# Strain along [0001] under uniaxial stress as a means of setting the density of TaCo3 (R-3m)

This entry records the search for the strain along [0001] under uniaxial stress at which the density of TaCo3 (R-3m) reaches 12.105 g/cm³, within 0.020 g/cm³. Each run is a PBE calculation performed in VASP 6.6.1. Calculations are available only at the following settings: 0, +1.5, +3 and +4.5 %.

A first calculation at 0 % returns 12.403 g/cm³. So far the result is too high. It is known that stretching a crystal usually lowers its density. The search therefore moves to +3 %, which yields 12.200 g/cm³. The straight line defined by the last two runs meets the target at approximately +4.4 %. The next run is therefore made at +4.5 %, the nearest available setting, giving 12.094 g/cm³. This lies within the tolerance around the target of 12.105 g/cm³, and the search ends after three runs.